A screen of films with (100) faces by maximum atomic spin moment

In this part we want to find which of 10 films with (100) faces has a maximum atomic spin moment of 2.791 μB, within 0.060 μB. The maximum atomic spin moment is calculated for one candidate at a time with PBE in GPAW.

The table below lists the mean nearest-neighbour distance of each candidate, taken from earlier calculations.

```
candidate	crystal structure	film	mean nearest-neighbour distance (Å)
Mn2FeGe(100)	Ama2	4.2 Å	2.50
MnP(100)	Pnma	10.4 Å	2.29
YMnAs2(100)	P4/nmm	5.8 Å	2.62
MgMnGe(100)	P4/nmm	9.7 Å	2.57
MnGaGe(100)	P4/nmm	5.9 Å	2.52
LiFeAs(100)	P4/nmm	7.6 Å	2.42
MoO2(100)	P4_2/mnm	4.7 Å	1.91
LiCoAs(100)	P4/nmm	3.8 Å	2.36
SrFe2As2(100)	I4/mmm	7.9 Å	2.52
MnFe6(100)	C2/m	13.3 Å	2.44
```

Earlier results for films with (100) faces show that those with a larger mean nearest-neighbour distance mostly have a larger maximum atomic spin moment. We used this to guide which candidate to try.

For MnP(100), our first candidate, we get a maximum atomic spin moment of 2.480 μB.

That falls short of the target. Moving to a larger mean nearest-neighbour distance, we tried LiCoAs(100) at 2.36 Å, which gives 0.759 μB.

For LiCoAs(100), the result moved away from the target, against the rule of thumb, so the mean nearest-neighbour distance is not all that counts. We carried on with the search. As the value is too low, the search moved to a larger mean nearest-neighbour distance, choosing YMnAs2(100) (2.62 Å). The calculation gave 2.785 μB.

Since this is within the tolerance of the target, we can stop here.